### Finding a wanted lattice parameter c among crystals with the wurtzite structure

In this section I look among 12 crystals with the wurtzite structure for one whose lattice parameter c is 6.6426 Å, to within 0.1000 Å. Each candidate was calculated in turn with TPSS, using VASP.

The candidates and their known mean atomic masses are as follows.

| candidate | mean atomic mass (u) |
|---|---|
| BeO | 12.51 |
| CdTe | 120.00 |
| ZnSe | 72.18 |
| SiSn | 73.40 |
| MnO | 35.47 |
| CdO | 64.20 |
| AlAs | 50.95 |
| InAs | 94.87 |
| MgO | 20.15 |
| InSb | 118.29 |
| SiGe | 50.36 |
| VN | 32.47 |

In earlier results for crystals with the wurtzite structure, the mean atomic mass and the lattice parameter c have mostly risen together, a higher mean atomic mass going with a larger lattice parameter c. I follow this trend in picking the next candidate.

1. I began with CdO, for which the lattice parameter c comes out as 5.7028 Å.
2. As the value is too low, I went on to InAs, whose mean atomic mass of 94.87 u is higher. The calculation gives 7.1329 Å.
3. On a linear estimate, the target corresponds to a mean atomic mass of about 84.36 u. Among the candidates not yet tried, SiSn is closest with 73.40 u. Its result is 7.0311 Å.
4. The result is above the target. Moving to a lower mean atomic mass, I took ZnSe, at 72.18 u, which gives 6.6124 Å.

The search is over: this is the crystal that meets the target of 6.6426 Å.